The search covers 12 crystals of space group Cm that contain sulfur. Its aim is an effective electron mass of 0.06 mₑ, within 0.01 mₑ. Each step is one calculation with PBEsol in the unnamed code.

The following table shows the band gap for each candidate. The values come from earlier calculations.

| candidate | band gap (eV) |
|---|---|
| GaIn3Te2S4 | 1.56 |
| In4Te5S | 0.44 |
| Zn2AlAgS3O | 1.02 |
| Zn2AlAgSeS3 | 1.61 |
| Cd8Te6SeS | 0.37 |
| Mg2ZnHgTe3S | 0.99 |
| ZnCd3HgS5 | 0.71 |
| BeCu2SiSeS3 | 1.17 |
| Mg2CdHg3S6 | 0.54 |
| Mg4TeS3 | 1.83 |
| Mg2ZnHgTeS3 | 1.29 |
| MgCd2Hg3S6 | 0.35 |

Earlier results for crystals of space group Cm that contain sulfur show a trend. Those with a larger band gap mostly have a larger effective electron mass. This guides the choice of candidate. Candidate one is ZnCd3HgS5. The calculated value is 0.09 mₑ. The target is lower. Hence Mg2CdHg3S6 is tried, whose band gap is smaller at 0.54 eV. Its value is 0.08 mₑ. This is above the target. The next candidate should have a smaller band gap. The choice is In4Te5S (0.44 eV), which gives 0.09 mₑ. The calculation for In4Te5S did not bring the target closer. Clearly the band gap does not decide alone. The search continues. As the result exceeds the target, the next candidate should have a smaller band gap. MgCd2Hg3S6, with 0.35 eV, gives 0.05 mₑ. This crystal meets the target of 0.06 mₑ. The search ends here.